### Among crystals that contain gold, a crystal with the wanted band gap

The band gap of 9 crystals that contain gold is calculated one by one with G0W0@PBE in VASP until one comes within 0.1 eV of 1.9 eV. The calculations start from structures that had been relaxed beforehand with PBEsol.

The mean atomic mass of each candidate is already known and is listed below.

```
candidate,structure,mean atomic mass (u)
ScAuGe,half-Heusler,104.85
AlAuO2,P6_3/mmc,63.99
Zr2AuRhSn2,R3m,119.96
Zr2AuIrSn2,R3m,134.84
RbAu3PI,P3m1,139.04
ScZr2AuO6,Pmm2,52.04
LiTa2AuO6,R3,66.18
ScAuO2,P6_3/mmc,68.48
AuCSN,P6_3mc,63.76
```

Since earlier results for crystals that contain gold show that those with a higher mean atomic mass mostly have a smaller band gap, the mean atomic mass of each candidate offered a guide to where its band gap would lie.

AlAuO2 is calculated first. Its band gap is 1.7 eV. With the value too low, a candidate with a lower mean atomic mass follows. ScZr2AuO6, whose mean atomic mass is 52.04 u, gives 2.7 eV. A straight line through the last two results puts the target at a mean atomic mass of about 61.60 u. Of the candidates left, AuCSN comes nearest (63.76 u), and it gives 1.9 eV. The search ends here, as this crystal is the one that was looked for.